For W2Mo (CdI2 type), find the biaxial strain in the (0001) plane at which the volume per atom comes to 16.183 Å³ within 0.040 Å³. Each run is a calculation with EAM in LAMMPS 22 Jul 2025. Runs can be done only at -1.5, 0, +1.5 and +3 %.

To begin, +3 % is tried, giving 16.498 Å³.
So far the result is too high, and stretching a crystal usually gives it more volume. This points to +1.5 % as the next setting. It gives 16.180 Å³.
Here the result meets the target of 16.183 Å³ within the tolerance, and the search is finished.